Aim: to find the biaxial strain in the (001) plane at which the in-plane stress of Co3Ag (Pmmm) reaches -7.4 GPa, within 0.8 GPa. Method: PBEsol calculations in VASP. The protocol allows calculations at -3, -1.5, +1.5 and +3 % and at no intermediate or further settings.

At +3 % the first result is 8.4 GPa. At this stage the result is too high, and more stretching needs more tensile stress. Setting +1.5 % is therefore run next. It gives 4.2 GPa. On a linear estimate the target lies at about -2.6 %. Of the settings available, -3 % is nearest. It gives -7.5 GPa. This meets the target of -7.4 GPa within the tolerance, and the search stops here.